Finding the share of Sn replaced by Ge that gives HfNiSn (half-Heusler) a chosen Debye temperature

Our task is to find the share of Sn replaced by Ge at which HfNiSn (half-Heusler) has a Debye temperature of 357 K, within 2 K. Calculations with PBEsol, run in VASP 6.6.1, will answer it. We can carry out runs at 0, 25, 50, 75 and 100 % and at no other settings.

The first run, at 0 %, gives 351 K.
Starting at an end of the range gave a value that was too low. That leaves a single direction to search in, and the next choice is 50 %. It yields 365 K.
Drawing a straight line through the last two results, we expect the target at roughly 21 %. We run at 25 %, the closest available setting, and obtain 358 K.
That is close enough to the target of 357 K, so we stop.

For reference, every run from the steps above is collected in the following table, in the order in which it was made.

```
share replaced (%)  elastic Debye temperature (K)
0                                             351
50                                            365
25                                            358
```